# Searching among cadmium-doped crystals for a target change in volume per atom

The task is to find, among 9 cadmium-doped crystals, one whose change in volume per atom is 2.0 % to within 0.1 %. Each candidate is calculated in turn with MACE-MPA-0+D3(BJ) in MACE 0.3.16.

Earlier calculations provide the distance to the site's neighbours for all candidates, listed here.

<table>
<tr><th>candidate</th><th>crystal structure</th><th>defect</th><th>mean distance to neighbours (Å)</th></tr>
<tr><td>MgZn3Se2S2</td><td>P3m1</td><td>Cd-doped, cell of 32 atoms</td><td>2.592</td></tr>
<tr><td>InCuO2</td><td>R-3m</td><td>Cd-doped, cell of 28 atoms</td><td>2.322</td></tr>
<tr><td>AlAgO2</td><td>Pna2_1</td><td>Cd-doped, cell of 32 atoms</td><td>2.157</td></tr>
<tr><td>ScGaN2</td><td>R-3m</td><td>Cd-doped, cell of 28 atoms</td><td>2.318</td></tr>
<tr><td>Cu2AgPS4</td><td>I-42m</td><td>Cd-doped, cell of 32 atoms</td><td>2.507</td></tr>
<tr><td>GaInSeS</td><td>P-6m2</td><td>Cd-doped, cell of 32 atoms</td><td>2.611</td></tr>
<tr><td>Ga3InTe2Se2</td><td>P3m1</td><td>Cd-doped, cell of 32 atoms</td><td>2.643</td></tr>
<tr><td>SrAl4O7</td><td>C2/c</td><td>Cd-doped, cell of 48 atoms</td><td>2.158</td></tr>
<tr><td>GaIn3Se3S</td><td>P3m1</td><td>Cd-doped, +3% biaxial strain in the (0001) plane, cell of 32 atoms</td><td>2.697</td></tr>
</table>

Earlier results for cadmium-doped crystals suggest a trend: a larger distance to the site's neighbours usually comes with a smaller change in volume per atom. The choice of candidates follows this trend.

The search starts at Cd-doped Cu2AgPS4, and the change in volume per atom we obtain is 2.4 %.

Too high. We therefore choose Cd-doped GaInSeS, with a larger distance to the site's neighbours of 2.611 Å, and obtain 2.0 %.

This crystal meets the target of 2.0 % within the tolerance, so it is the one we were looking for. The search took two runs.